Target for WS2 (single layer): a minimum direct gap of 2.15 eV, within 0.03 eV. I change the biaxial strain in its plane and calculate each setting with GFN1-xTB in tblite. My runs have to be done at one of 0, +1.2, +2.4 and +4.8 %.

I started at +1.2 % and got 1.96 eV. Below target. One run is not enough to choose a direction, so next is 0 %, giving 2.16 eV. That matches 2.15 eV within tolerance. Done.